Which of these 11 crystals of space group Cmmm has a density of 6.6 g/cm³, within 0.4 g/cm³? We calculate the density one candidate at a time with SevenNet-l3i5 in SevenNet 0.13.0.

For guidance we have the mean atomic mass of all candidates, as follows:

| candidate | mean atomic mass (u) |
|---|---|
| NbRe3 | 162.88 |
| Sr4MgZnN4 | 49.62 |
| Bi4TeSeO4 | 110.65 |
| LaNi2Pt3 | 140.26 |
| LuYMgGe2 | 86.69 |
| Mn3Zn4Pt | 77.68 |
| Ba3EuSi8 | 65.72 |
| VCrS4 | 38.53 |
| MnCrO4 | 28.49 |
| SnTeO4 | 51.72 |
| LiGaO2 | 27.17 |

In earlier results for crystals of space group Cmmm, those with a higher mean atomic mass have tended to show a higher density, and we use that to choose the next candidate.

We began with Ba3EuSi8, whose density comes out at 4.4 g/cm³. Too low. Going to a higher mean atomic mass, we tried LuYMgGe2 (86.69 u) and got 6.6 g/cm³. This crystal meets the target of 6.6 g/cm³, which completes the search.